This search covers 10 films that contain indium. It looks for an ionisation energy of 6.35 eV, within 0.03 eV. Each run is a PBE0@PBE calculation in GPAW for a single candidate. Each crystal structure was first relaxed with PBE. The present values were calculated afterwards. For each candidate, the band gap was calculated earlier. The table below collects these values.

\begin{tabular}{lrrr}
\hline
candidate & crystal structure & film & band gap (eV) \\
\hline
AlGaInN3(11-20) & P3m1 & 9.9 Å & 2.61 \\
AlGaIn2N4(11-20) & P3m1 & 5.1 Å & 2.30 \\
Al2Ga2InAs5(010) & Cm & 4.1 Å & 3.09 \\
Ga3In2P5(100) & Imm2 & 4.0 Å & 3.20 \\
LiInSe2(010) & Pna2\_1 & 8.6 Å & 3.42 \\
In3SbAs2(110) & – & 13 Å, Sb at the surface & 1.28 \\
AlIn2As3(100) & I-4m2 & 6.4 Å & 1.64 \\
InP(110) & zinc blende & 4.2 Å & 3.18 \\
InN(11-20) & – & 7 Å, In at the surface & 1.67 \\
AlInAs2(11-20) & R3m & 8.4 Å & 2.46 \\
\hline
\end{tabular}

Guide for the search: earlier results for films that contain indium. In these, the ionisation energy is mostly higher where the band gap is larger.

First, Al2Ga2InAs5(010) is tried. Its ionisation energy is 6.12 eV. Since the value is too low, LiInSe2(010) follows. Its band gap of 3.42 eV is larger. The calculation gives 7.06 eV. A linear estimate from the last two results gives a band gap of about 3.17 eV. The closest remaining candidate is InP(110), with 3.18 eV. Its result is 6.18 eV. The target should lie near a band gap of 3.23 eV, by a straight line through the last two results. Ga3In2P5(100) has 3.20 eV, the nearest value left. The calculation gives 6.35 eV. This crystal is the one sought. The search ends after four runs.